Among 13 crystals of three elements, we look for a bulk modulus of 143.3 GPa, allowing a tolerance of 5.0 GPa. The bulk modulus is computed with SevenNet-0+D3(BJ) in SevenNet, one candidate at a time. As a starting point, the table below gives the mean nearest-neighbour distance of each candidate, taken from earlier calculations.

```json
[
  {"candidate": "Ga3InSe4", "structure": "P3m1", "mean nearest-neighbour distance (Å)": 2.511},
  {"candidate": "LiNbO3", "structure": "R3c", "mean nearest-neighbour distance (Å)": 1.931},
  {"candidate": "In2HgS4", "structure": "I-4", "mean nearest-neighbour distance (Å)": 2.497},
  {"candidate": "SrTl2O2", "structure": "R-3m", "mean nearest-neighbour distance (Å)": 2.566},
  {"candidate": "GaSBr", "structure": "Pmmn", "mean nearest-neighbour distance (Å)": 2.437},
  {"candidate": "Ta5NbO15", "structure": "P1", "mean nearest-neighbour distance (Å)": 1.940},
  {"candidate": "LiLuF4", "structure": "P2/c", "mean nearest-neighbour distance (Å)": 1.972},
  {"candidate": "MgMnSe2", "structure": "P-4m2", "mean nearest-neighbour distance (Å)": 2.536},
  {"candidate": "TiSiO4", "structure": "I4_1md", "mean nearest-neighbour distance (Å)": 1.793},
  {"candidate": "ZrTiCl8", "structure": "P2", "mean nearest-neighbour distance (Å)": 2.338},
  {"candidate": "BiSbTe3", "structure": "P2/m", "mean nearest-neighbour distance (Å)": 3.049},
  {"candidate": "AlIn4P5", "structure": "R3m", "mean nearest-neighbour distance (Å)": 2.485},
  {"candidate": "Al2InSb3", "structure": "Imm2", "mean nearest-neighbour distance (Å)": 2.692}
]
```

The choice of the next candidate follows a tendency seen in earlier results for crystals of three elements, where a larger mean nearest-neighbour distance mostly goes with a lower bulk modulus. The search begins with In2HgS4. Its bulk modulus is 32.3 GPa. Because this is too low, the search moves to LiNbO3, a crystal with a smaller mean nearest-neighbour distance of 1.931 Å. Its result is 103.9 GPa. The result lies below the target. Moving to a smaller mean nearest-neighbour distance, we calculate TiSiO4 (mean nearest-neighbour distance 1.793 Å) and find 270.5 GPa. The search ends here without a match for the target of 143.3 GPa. The results obtained so far, read alongside the guiding rule, indicate that the wanted crystal should have a mean nearest-neighbour distance between 1.793 Å and 1.931 Å. No candidate that remains untried has a mean nearest-neighbour distance in this interval. Of the crystals computed, LiNbO3 came closest, with a value of 103.9 GPa.